Which of 13 crystals that contain titanium has a mean nearest-neighbour distance of 2.7775 Å, within 0.0200 Å? To find out, we calculate the mean nearest-neighbour distance with SevenNet-l3i5 in SevenNet for one candidate after another.

The mean atomic mass of each candidate is already known and is listed below.

| candidate | mean atomic mass (u) |
|---|---|
| Ti4TaAlGa4 (C2/m) | 68 |
| TiMnO3 (R-3) | 30 |
| BaCaTi2O6 (P4/mmm) | 37 |
| Sr2TiNbO6 (I4/m) | 41 |
| Ti2Ni2SiGe (Pmn2_1) | 52 |
| LaScTiAlO6 (R3) | 35 |
| Ti3Nb3Al2C4 (P3m1) | 44 |
| TiGa3O6 (R3) | 35 |
| Ti3Ni2 (P-3m1) | 52 |
| HfTiMo2O8 (P2/m) | 46 |
| Ti3Nb3Al2C4 (P-3m1) | 44 |
| TiCo4Mo (F-43m) | 63 |
| HfTi4N5 (Immm) | 44 |

We rely on a trend seen in earlier results for crystals that contain titanium. Those with a higher mean atomic mass mostly have a larger mean nearest-neighbour distance.

1. We start with BaCaTi2O6. Its mean nearest-neighbour distance is 2.1228 Å.
2. Too low. Moving to a higher mean atomic mass, the search takes TiCo4Mo, at 63 u, which returns 2.4850 Å.
3. The value lies below the target. The next candidate, Ti4TaAlGa4, has a higher mean atomic mass of 68 u and yields 2.7903 Å.

This crystal is the one the search was for. It took three runs to find it.